For Pd8Mo (I4/mmm), I searched for the biaxial strain in the (001) plane that gives a strain normal to the plane of -1.111 % within 0.200 %, using calculations with r2SCAN in the unnamed plane-wave code. Runs were possible only at -1.5, -0.75, +0.75 and +1.5 %, so I had to choose from these values.

The first calculation was at -1.5 %, and the result was 1.992 %. Because a crystal that is stretched in a plane usually gets thinner across it, and my value was too high, I tried -0.75 % next and obtained 0.998 %.

A linear estimate from the last two runs put the target at about +0.84 %. I could not use that value exactly, so I ran +0.75 % instead and obtained -0.997 %. Because this result is within the tolerance of the target, I did not need any further runs.